### How the volume per atom of IrRuSi4 (P4/mmm) responds to biaxial strain in the (110) plane

The aim is to find the biaxial strain in the (110) plane at which the volume per atom of IrRuSi4 (P4/mmm) reaches 15.46 Å³, within 0.01 Å³. Calculations with PBE in VASP answer this. Calculations could be carried out at -1, 0, +1 and +2 % and at no other settings.

The starting point is 0 %. It gives 15.42 Å³.

The value obtained so far is too low. Since stretching a crystal usually gives it more volume, the search moves to +1 %. This run gives 15.46 Å³.

The result is within the tolerance. No further runs are needed.